We searched 11 crystals that contain tin for one with a formation energy of 0.45 eV/atom (within 0.10 eV/atom). Candidates were calculated one after another with PBE in GPAW.

The mean atomic mass was already known for every candidate and is listed below.

```
candidate	mean atomic mass (u)
Si3SnO8 (Fmm2)	28
SiGeSn4C4 (I-4)	62
CsSnBr2Cl (P4/mmm)	89
TiNiSn (half-Heusler)	75
Na2InSn (P6_3/mmc)	70
ZnCdSn2O4 (P4/mmm)	60
Ti3SnC2 (P6_3/mmc)	48
WSnO5 (Pmc2_1)	55
ZrHf2SnO8 (Amm2)	58
TlSn3N (Pm-3m)	115
BaSn2PbO6 (I-42m)	68
```

Among crystals that contain tin, a higher mean atomic mass had mostly gone with a higher formation energy in earlier results, and we chose candidates accordingly.

1. First calculated was WSnO5, with a formation energy of -1.76 eV/atom.
2. Since the result was too low, we chose CsSnBr2Cl, with a higher mean atomic mass (89 u). Its result was -1.38 eV/atom.
3. Too low. The next candidate, TlSn3N, had a higher mean atomic mass of 115 u and came out at 0.48 eV/atom.

That matched the target of 0.45 eV/atom, and no further crystals were checked.